The question for this entry: which of 16 films that contain phosphorus has an ionisation energy of 5.401 eV, within 0.040 eV? We calculate the ionisation energy with HSE06@PBE in GPAW, one candidate at a time. The atomic positions and cell shapes used here were obtained earlier with r2SCAN. Before starting, it helps to have the band gap of each candidate at hand. These values come from earlier calculations:

```
candidate          crystal structure    film  band gap (eV)
AlP(11-20)                  wurtzite   3.9 Å          3.054
AlInAsP(11-20)                  P3m1   6.2 Å          1.811
AlGa3As2P2(010)                   Cm   9.8 Å          1.544
AlInSbP(11-20)                   R3m   8.6 Å          1.706
GaBP2(11-20)                     R3m   7.1 Å          1.509
GaAlP2(11-20)                   P3m1   5.8 Å          1.919
GaIn2P3(010)                    Imm2  12.1 Å          1.790
GaP(110)                 zinc blende  13.6 Å          1.643
AlGa3As3P(010)                    Cm   9.9 Å          1.453
In2AsP(11-20)                    R3m   8.5 Å          1.602
Ga5P4N(100)                     Imm2   3.7 Å          2.941
Al2GaInSb2P2(010)                 Cm   4.1 Å          2.274
Ga3Sb2P(100)                    Imm2   8.3 Å          1.421
BiPO4(001)                      Cmcm   3.6 Å          4.600
Al5SbAs3P(010)                    Cm   4.1 Å          2.619
AlInP2(100)                    P-4m2   6.0 Å          1.141
```

Among films that contain phosphorus, a larger band gap mostly goes with a higher ionisation energy, according to earlier results. This tells us where to look first.

Our first calculation is for Ga3Sb2P(100): 5.100 eV. Too low. The next candidate is GaIn2P3(010), with a larger band gap of 1.790 eV, and it gives 5.456 eV. A linear estimate from the last two results points to a band gap of about 1.733 eV. The closest remaining candidate is AlInSbP(11-20), at 1.706 eV. It gives 5.391 eV. This is close enough to the target of 5.401 eV, and the search ends with this crystal after three runs.